## AlB7N8 (P-6m2): choice of pressure for a target band gap

r2SCAN+D3(BJ) calculations in VASP are used to find the pressure that gives AlB7N8 (P-6m2) a band gap of 2.69 eV. A result within 0.02 eV counts as a match. Calculations can be run at 0, 1, 2 and 3 GPa and at no other settings.

At 0 GPa, the first result is 2.99 eV. The search began at the end of the range. That first value was too high. So the remaining settings all lie on one side. Next comes 2 GPa, which gives 2.70 eV. That is within the allowed distance from 2.69 eV. The search is complete.